A search among crystals of space group P6_3/m for a chosen density

Of 11 crystals of space group P6_3/m, the aim was to identify one with a density of 5.0 g/cm³, to within 0.1 g/cm³. The density was obtained with r2SCAN in VASP, candidate by candidate. The search made use of the mean atomic mass, known for every candidate, as listed in the following table.

| candidate | mean atomic mass (u) |
|---|---|
| Ge3P4 | 48.8 |
| InMo3Te3 | 112.2 |
| Ge3Bi2O9 | 55.7 |
| BiCl3 | 78.8 |
| Sn3As4 | 93.7 |
| SiAs2O7 | 29.0 |
| BBr3 | 62.6 |
| Ge3As4 | 73.9 |
| Si3As4 | 54.8 |
| Hf3Ru2 | 147.5 |
| YCl3 | 48.8 |

In selecting candidates, I relied on the trend found earlier for crystals of space group P6_3/m: those with a higher mean atomic mass mostly showed a higher density.

1. Starting with YCl3, the density was found to be 3.4 g/cm³.
2. To bring the value up, the search moved to a higher mean atomic mass: BBr3, with 62.6 u, gave 3.5 g/cm³.
3. The result was too low. A candidate with a higher mean atomic mass was therefore chosen, BiCl3 at 78.8 u, and it gave 5.0 g/cm³.

This was the crystal that had been sought, and the search ended there.